Using LDA in GPAW, we determine the biaxial strain in the (001) plane at which Si7C (P-43m) attains a volume per atom of 16.037 Å³, to within 0.040 Å³. We compute this quantity only at -4.5, -3, -1.5 and 0 %.

The search begins at 0 %, which yields 16.913 Å³. Because stretching a crystal usually gives it more volume and the present value is too high, we choose -3 % as the next setting. It gives 16.308 Å³. Drawing a straight line through the two latest results places the target at about -4.3 %. At the nearest setting, -4.5 %, we find 16.022 Å³. The result meets the tolerance, and no further runs are needed.